The task is to find which of 15 films that contain gallium has a minimum direct gap of 0.78 eV, to within 0.08 eV. The minimum direct gap is calculated for one candidate at a time with PBEsol in the unnamed code. For each candidate, the mean nearest-neighbour distance from previous calculations is tabulated below.

| candidate | crystal structure | film | mean nearest-neighbour distance (Å) |
|---|---|---|---|
| AlGa3InP5(11-20) | R3m | 3.9 Å | 2.311 |
| Al2GaAs2P(11-20) | P3m1 | 4.0 Å | 2.349 |
| Ga5Sb3As2(100) | Imm2 | 4.2 Å | 2.488 |
| Ga2HgSe2(010) | – | 9 Å, Se at the surface | 2.538 |
| AlGa4As3P2(100) | I-4m2 | 7.9 Å | 2.378 |
| Li3Al2GaO6(010) | C2/m | 8.5 Å | 1.888 |
| NbGaO4(010) | Cmmm | 10.0 Å | 1.948 |
| Al2GaIn2As5(11-20) | R3m | 6.2 Å | 2.497 |
| YGaO3(001) | C2/m | 18.1 Å | 1.929 |
| Ga2In3As5(100) | Imm2 | 8.4 Å | 2.511 |
| AlGa2InSb4(11-20) | R3m | 11.0 Å | 2.663 |
| ScZnGaO4(11-20) | R3m | 4.9 Å | 1.908 |
| GaN(10-10) | wurtzite | 11.0 Å | 1.891 |
| Al2Ga2InSb5(11-20) | R3m | 8.8 Å | 2.663 |
| MgGaInO4(11-20) | R3m | 8.4 Å | 1.956 |

Among films that contain gallium, a larger mean nearest-neighbour distance has generally gone with a smaller minimum direct gap in earlier results, and the search is steered accordingly. The first candidate is AlGa2InSb4(11-20), with a minimum direct gap of 0.59 eV. Next comes Ga2HgSe2(010), chosen for its smaller mean nearest-neighbour distance of 2.538 Å because the last result was too low, and it yields 0.83 eV. The result lies within tolerance of the target of 0.78 eV, so the search closes with this crystal.